We look for a formation energy of -2.787 eV/atom, within 0.100 eV/atom, among 16 crystals that contain strontium. Each candidate gets its own LDA calculation in VASP 6.6.1. For each candidate, the volume per atom is known from earlier calculations. The table shows these values.

| candidate | structure | volume per atom (Å³) |
|---|---|---|
| SrCaS2 | R-3m | 23.708 |
| Sr2NbGaO6 | P4/mmm | 12.068 |
| BaSrTi2O6 | P4/mmm | 11.957 |
| SrSnO3 | I4/mcm | 12.902 |
| BaSrNb2O6 | Fm-3m | 13.016 |
| SrTaNb2O6 | Amm2 | 12.294 |
| Sr2CrMoO6 | P4/mmm | 11.431 |
| SrNbBiS6 | P312 | 23.389 |
| Ba2Sr4SnPbO2 | P-4m2 | 27.631 |
| Ba2Sr2BiSb | Imm2 | 38.507 |
| SrHfAl2O6 | R32 | 9.866 |
| SrAu2Se4 | I4_1/a | 24.380 |
| SrNiGe3 | I4mm | 18.208 |
| Sr2NbSnO6 | P4/mmm | 12.998 |
| SrNbO3 | P4/mbm | 12.600 |
| SrCuO2 | P4/mmm | 12.557 |

For crystals that contain strontium, volume per atom and formation energy mostly rise together in earlier results. A larger volume per atom thus points to a higher formation energy. This rule is limited to crystals that contain strontium. The search begins with SrCuO2. The result is -2.071 eV/atom. Too high. Next comes SrHfAl2O6, whose volume per atom is smaller at 9.866 Å³. Its result is -3.472 eV/atom. A straight line through the two latest results hits the target at a volume per atom of roughly 11.182 Å³. The best match left is Sr2CrMoO6 with 11.431 Å³. Its value is -2.873 eV/atom. Its result meets the target of -2.787 eV/atom. This crystal is the answer.